# A target substitution energy among point defects in crystals that contain iodine

Using PBEsol in the unnamed plane-wave code, we calculate the substitution energy of 12 point defects in crystals that contain iodine one at a time until one comes to -0.4 eV, within 0.1 eV. For reference, the table below lists the distance to the site's neighbours of every candidate, taken from earlier calculations.

```
candidate      crystal structure                                                                 defect  mean distance to neighbours (Å)
Cs3Rb3IBr2Cl3               Cmm2                                             Te-doped, cell of 36 atoms                            3.908
PtI2                         P-1                                             Au-doped, cell of 36 atoms                            2.756
Cs2SnI6                    Fm-3m                                             Ta-doped, cell of 36 atoms                            2.745
Mg2AsI                      P3m1  Li-doped, −0.75% biaxial strain in the (0001) plane, cell of 36 atoms                            2.475
TlAg2I3                     Cmcm                                             Cl-doped, cell of 24 atoms                            2.528
Cs3RbI2Br2                  R-3m                                             Se-doped, cell of 32 atoms                            3.688
BaScIO2                     Cmcm                                              S-doped, cell of 30 atoms                            3.931
Cr5P4I4                     P3m1                                             Te-doped, cell of 26 atoms                            2.676
ThSnI6                     P-31c                                             Zr-doped, cell of 32 atoms                            2.848
ZnI2                           –                                      Br-doped, sheet, cell of 36 atoms                            2.433
K3I2Cl                     P-3m1                                              S-doped, cell of 24 atoms                            3.311
Cs2PtIBr3                   Amm2                                             Te-doped, cell of 28 atoms                            2.521
```

Among point defects in crystals that contain iodine, a larger distance to the site's neighbours has mostly gone together with a higher substitution energy in earlier results, and we use this to choose.

We start with S-doped K3I2Cl, whose substitution energy comes out as 2.8 eV. Too high. The next candidate, Br-doped ZnI2, has a smaller distance to the site's neighbours (2.433 Å) and gives -0.4 eV. So this crystal is the answer, matching -0.4 eV closely enough.